### Screening crystals of space group R-3m that contain sulfur by volume per atom

The question is which of 13 crystals of space group R-3m that contain sulfur reaches a volume per atom of 27.1 Å³, to within 0.3 Å³. Each candidate is calculated separately with PET-OMAD-S, using UPET. The table below lists the mean atomic mass of each candidate, which is already known.

```
candidate   mean atomic mass (u)
CsLuS2                        93
KYS2                          48
Zn2SeS                        60
InSbS2                        75
Pb2SeS                       131
ZrHfS4                        66
Ge3SnSe2S6                    57
KLuS2                         70
NaLuS2                        66
CsLaS2                        84
Cd4SeS3                       78
WSn3S8                        66
RbLuS2                        81
```

To decide which candidate to try, we use what is known about crystals of space group R-3m that contain sulfur. Earlier results show that those with a higher mean atomic mass mostly have a larger volume per atom.

We start with ZrHfS4, which gives 18.4 Å³. The result is below the target. The next choice is a crystal with a higher mean atomic mass: CsLuS2, at 93 u. It gives 26.9 Å³. No further crystals need to be checked, because this result is within the tolerance. This crystal is the one that was looked for.